### Screening crystals that contain tin by effective hole mass

The task is to find, among 16 crystals that contain tin, the one with an effective hole mass of 7.57 mₑ within 0.06 mₑ. Calculations with LDA in VASP treat the candidates one by one.

Earlier calculations give the band gap of each candidate, as the following table lists.

| candidate | band gap (eV) |
|---|---|
| Zn3SnO4 (C2/m) | 0.76 |
| ZrSnPb2O6 (P4mm) | 2.30 |
| HfTiSn2O6 (Fm-3m) | 1.72 |
| Tl2SnBiAsS6 (P3) | 0.66 |
| Hf2AgIrSn2 (R3m) | 0.78 |
| Cs4GeSnPb2I12 (Pm) | 1.83 |
| Si7Ge8Sn (F-43m) | 0.36 |
| SnH5CI2BrN2 (Pm) | 0.43 |
| BaSrTiSnO6 (P4/mmm) | 1.64 |
| Hf4TiSi2SnO16 (P-4m2) | 3.76 |
| Hf2GeSnO8 (Immm) | 2.07 |
| HfSiGeSnO8 (P-1) | 2.32 |
| ZrHfNi2Sn2 (R3m) | 0.45 |
| BaSrHfSnO6 (P4/mmm) | 2.29 |
| Si3SnC4 (P-43m) | 1.74 |
| MgSn2I3Br3 (P31m) | 1.42 |

In earlier results for crystals that contain tin, the effective hole mass is mostly larger when the band gap is larger. The candidates are chosen with this in mind.

Zn3SnO4 comes first and gives 1.10 mₑ.

The value is too low, so Hf4TiSi2SnO16, with a larger band gap of 3.76 eV, comes next and gives 7.57 mₑ.

The search ends here, after two runs, with this crystal as the answer.